# Crystals that contain arsenic: picking one by its phonon-limited resistivity at 300 K

Out of 9 crystals that contain arsenic, we look for one with a phonon-limited resistivity at 300 K of 20.46 μΩ cm, within 3.00 μΩ cm, and compute the phonon-limited resistivity at 300 K one candidate at a time with r2SCAN in the unnamed plane-wave code.

From earlier calculations we already have the Drude plasma energy of each candidate, and we put them in a table.

| candidate | Drude plasma energy (eV) |
|---|---|
| Mo2AsP (P-6m2) | 5.2 |
| SnAs (rock salt) | 8.8 |
| Sc2AsO (R-3m) | 4.1 |
| TaSiAs (P4/nmm) | 2.7 |
| BaRu2As2 (I4/mmm) | 3.0 |
| Sc2AsSe (R-3m) | 4.6 |
| SnAs (I4mm) | 7.2 |
| ScAs (rock salt) | 2.6 |
| ZrHfAsC (P3m1) | 3.5 |

For crystals that contain arsenic, earlier results tell us something useful: when the Drude plasma energy is higher, the phonon-limited resistivity at 300 K is mostly lower. So we let the Drude plasma energy steer the search. The first candidate is Mo2AsP, which gives 13.48 μΩ cm. Too low. We move to a lower Drude plasma energy and take Sc2AsSe, whose Drude plasma energy is 4.6 eV. It gives 19.25 μΩ cm. This crystal meets 20.46 μΩ cm, and we need to look no further.